We sought the share of As replaced by Sb at which the formation energy of Ga5As3N2 (C2) reaches -0.27 eV/atom, within 0.01 eV/atom, using PBEsol calculations in Quantum ESPRESSO. The accessible settings are restricted to 0, 33.3, 66.7 and 100 %.

We started at 100 % and obtained -0.07 eV/atom. Starting at the limit of the range, the first run gave too high a value. The remaining settings all lie on one side of it. Of these, 66.7 % comes next. Its run gives -0.12 eV/atom. The direction was right, but the step too small. We therefore continued to 33.3 % and obtained -0.19 eV/atom. The last step went the right way but not far enough, so the next run was at 0 %, further on. It gave -0.27 eV/atom. This meets the tolerance. In total, the search required four runs.

A complete record of the runs, in the order in which they were made, is given in the table below.

| share replaced (%) | formation energy (eV/atom) |
|---|---|
| 100 | -0.07 |
| 66.7 | -0.12 |
| 33.3 | -0.19 |
| 0 | -0.27 |